The question is which of 12 crystals of space group I4/mmm has a volume per atom of 20.248 Å³, within 0.600 Å³. The volume per atom is calculated for one candidate at a time with LDA in SIESTA.

The table below gives the known mean atomic mass of every candidate.

| candidate | mean atomic mass (u) |
|---|---|
| Ba4Sb2O | 115.55 |
| BaNi2As2 | 80.91 |
| SrNi2Ge2 | 70.05 |
| BaSe2 | 98.42 |
| Sr2ZnN2 | 53.73 |
| CaSe2 | 66.01 |
| V2O5 | 25.98 |
| Ba3Y2O5F2 | 58.98 |
| Ba3In2O5F2 | 63.30 |
| Cr2Al | 43.66 |
| SrSe2 | 81.85 |
| Sr3Co2Br2O5 | 51.71 |

Earlier results show a trend for crystals of space group I4/mmm: those with a higher mean atomic mass mostly have a larger volume per atom. Candidates are chosen with this in mind.

1. Beginning with Ba3In2O5F2, the calculation yields a volume per atom of 16.093 Å³.
2. The result lies below the target. Moving to a higher mean atomic mass, the next candidate is SrSe2 (81.85 u), which gives 27.008 Å³.
3. On a linear estimate from the last two results, the target corresponds to a mean atomic mass of about 70.36 u. The nearest remaining candidate is SrNi2Ge2, with 70.05 u. It gives 16.674 Å³.
4. A straight line through the last two results puts the target at a mean atomic mass of about 74.13 u. Of the remaining candidates, BaNi2As2 comes closest (80.91 u), and it gives 18.761 Å³.

No remaining candidate has a mean atomic mass in the range indicated by the search, from 80.91 u to 81.85 u, and the search is therefore closed. That range follows from the results so far together with the rule applied throughout. Of the crystals computed, BaNi2As2 came closest, with 18.761 Å³.